Calculations with PBEsol in the unnamed plane-wave code determine the biaxial strain in the (111) plane that brings the Fermi velocity of CuPd (CsCl type) to 3.126 ×10⁵ m/s within 0.007 ×10⁵ m/s. Runs are possible only at -1.5, -1, -0.5 and 0 %.

The first run, at -1 %, gives 3.163 ×10⁵ m/s. Too high, direction unknown from one run. Second run at -0.5 % gives 3.121 ×10⁵ m/s. The search is complete after two runs, as this result lies within tolerance. Interpolation between runs puts exactly 3.126 ×10⁵ m/s at about -0.560 %.